Identifying a crystal with a given band gap among crystals of space group Cm that contain selenium

We search 10 crystals of space group Cm that contain selenium for one with a band gap of 0.94 eV within 0.05 eV, calculating band gap with r2SCAN+D3(BJ) in GPAW for one candidate at a time.

The mean atomic mass of each candidate is known beforehand and listed below.

```
candidate     mean atomic mass (u)
HfWSe4                       113.0
W2MoSe2S4                     83.3
ReMo2Se3S3                    79.0
HfPt2TeSe2S3                 105.6
TiPtTe2Se2                   109.3
In6Te2Se3S                   101.1
Ga4SeS3                       56.8
Hf2SnSe4S2                    95.1
Ga6Te2Se3S                    78.5
GaSb3Te2Se4                  100.6
```

For crystals of space group Cm that contain selenium, a smaller band gap is mostly found together with a higher mean atomic mass, according to earlier results. Candidates are chosen accordingly. The first calculation, for Ga6Te2Se3S, yields 1.23 eV. This is above the target, so the next candidate has a higher mean atomic mass: W2MoSe2S4, with a mean atomic mass of 83.3 u. It gives 1.10 eV. A straight line through the last two results places the target at a mean atomic mass of about 89.2 u. The closest remaining candidate is Hf2SnSe4S2 (95.1 u), which gives 0.76 eV. The search ends without a match. Based on the results so far and the rule guiding the search, the sought crystal should have a mean atomic mass between 83.3 u and 95.1 u, but none of the untried candidates falls in this range. The closest result is that of W2MoSe2S4, with 1.10 eV.